For MnFe2Si (Heusler), which share of Si replaced by Ge gives a Young's modulus of 276.8 GPa, within 4.0 GPa? We answer this with calculations in UPET 0.3.1, using PET-OMat-S. Runs are possible at 0, 33.3, 66.7 and 100 % and at no other settings.

The search starts at 66.7 %. The result there is 285.1 GPa.

Too high, then. Since one run alone does not indicate the direction, we make a second at 0 % and obtain 330.0 GPa.

Going in that direction made matters worse. A run at 100 %, on the other side, gives 265.4 GPa.

The target of 276.8 GPa lies between the results for 66.7 % and 100 %, which are neighbouring settings, yet neither result falls within the tolerance. The closer of the two is 66.7 %, with 285.1 GPa. A straight line between the two results reaches the target at about 81 %.